What we set out to find was the biaxial strain in the (11-20) plane that brought the volume per atom of CaSnSe2 (R-3m) to 27.933 Å³ within 0.040 Å³, using PBE calculations in VASP. Only the settings 0, +0.75, +1.5 and +2.25 % are admissible for the calculations.

Our first try was at 0 %, which came out at 27.666 Å³.

Since stretching a crystal usually gives it more volume, and our value was too low, we went to +0.75 % next. It came out at 27.928 Å³. That was within the tolerance, so we stopped there.